**Matching a target surface energy within films with (10-10) faces**

Which of 14 films with (10-10) faces has a surface energy of 1.994 J/m², within 0.100 J/m²? I calculate the surface energy one candidate at a time with PBE in the unnamed plane-wave code. I start from the mean nearest-neighbour distances of the candidates, which earlier calculations provide:

```
candidate          crystal structure    film  mean nearest-neighbour distance (Å)
Ru(10-10)                        hcp  14.0 Å                               2.6406
AlNi(10-10)                     R-3m   8.7 Å                               2.4028
NbMoAs2(10-10)                 P-3m1  11.5 Å                               2.5329
CuAu5Sn6(10-10)                P-3m1   7.6 Å                               2.7562
TaVC2(10-10)                    R-3m   5.3 Å                               1.9692
ZrTa2N3(10-10)                 P-62m   9.2 Å                               2.0741
NiMoP2(10-10)               P6_3/mmc  14.5 Å                               2.3242
MgIn5(10-10)                   P-62m  15.1 Å                               3.2027
Al5InN6(10-10)                  P31m   9.6 Å                               1.8752
CuPd3Sn4(10-10)                P-3m1   3.6 Å                               2.6013
Mg6Te2SeS3(10-10)               P31m   6.4 Å                               2.4832
CdTe(10-10)                 wurtzite  12.1 Å                               2.8133
ZrN(10-10)                 NiAs type   8.3 Å                               2.2426
MgZn3Cd2O6(10-10)               P31m  15.3 Å                               1.9973
```

Within films with (10-10) faces, earlier results link a larger mean nearest-neighbour distance to a lower surface energy in most cases. I let this steer the search.

I start with NiMoP2(10-10), which gives 1.619 J/m². Since the value falls short, I move to a smaller mean nearest-neighbour distance and choose ZrN(10-10) (2.2426 Å). The result is 2.031 J/m². That puts it within the tolerance of the target, so this is the crystal sought, found after two runs.